Reaching a target band gap in Mg2ZnO3 (P-3m1) by varying the strain along [0001] under uniaxial stress

The aim is to find the strain along [0001] under uniaxial stress at which the band gap of Mg2ZnO3 (P-3m1) reaches 4.56 eV, within 0.01 eV. Calculations with G0W0@PBE in VASP are used to answer this. The crystal structures used here had been relaxed beforehand with PBE. Only the settings 0, +1, +2 and +3 % were available for the runs.

Starting from 0 %, the first result is 4.85 eV. The opening run sat at one end of the available settings, and the value it produced was too high. The remaining candidates all lie on one side, so +1 % comes next. Its result is 4.76 eV. A linear estimate from the last two results places the target near +3.2 %, so the next run is at +3 %, the closest available setting. It yields 4.56 eV. Since this falls within the tolerance, the search is finished.